Here the goal is a minimum direct gap of 4.338 eV for MgS (rock salt), within 0.020 eV, and the setting to vary is shear strain between [001] and [110]. All runs use r2SCAN in the unnamed plane-wave code. Settings other than 0, +1.8, +3.6 and +5.4 % could not be run, so only those values are covered.

First try: 0 %, which gives 4.642 eV.

With the first run at the end of the range already too high, the search could only move one way. Running +1.8 % gave 4.550 eV.

From a linear estimate through the last two runs, the target should be near +5.9 %. The closest available setting, +5.4 %, gives 4.330 eV.

That matches 4.338 eV within tolerance, so the search is done.